## Band gap of BaTiO3 (cubic perovskite) as a function of isotropic strain

Using the unnamed code with PBE, we search for the isotropic strain that brings the band gap of BaTiO3 (cubic perovskite) to 1.68 eV within 0.02 eV. Calculations are available only at -3.81, -2.03, 0 and +1.47 %.

We begin at 0 % and obtain 1.78 eV.

The result lies above the target. To find the direction, we calculate at +1.47 % and obtain 1.69 eV. This is within tolerance of the target, and no further runs are needed.